For BaTiFe2O6 (R3), the question is what strain along [0001] under uniaxial stress gives a density of 5.263 g/cm³, within 0.005 g/cm³. Runs at different settings were calculated in UPET 0.3.1 with PET-OMat-S. Calculations can only be carried out at the following settings: -1, 0, +1 and +2 %.

The first run, at 0 %, gives 5.293 g/cm³.

Because stretching a crystal usually lowers its density, and the value at this point is too high, it makes sense to move to +2 %. This run gave 5.231 g/cm³.

From the last two runs, a straight line would reach the target near +1.0 %. Since the nearest available setting is +1 %, the next run uses it and gives 5.263 g/cm³.

The result is within the tolerance, so the search is complete after three runs.

The table below lists all the runs described above, in the order in which they were made.

| strain (%) | density (g/cm³) |
|---|---|
| 0 | 5.293 |
| 2 | 5.231 |
| 1 | 5.263 |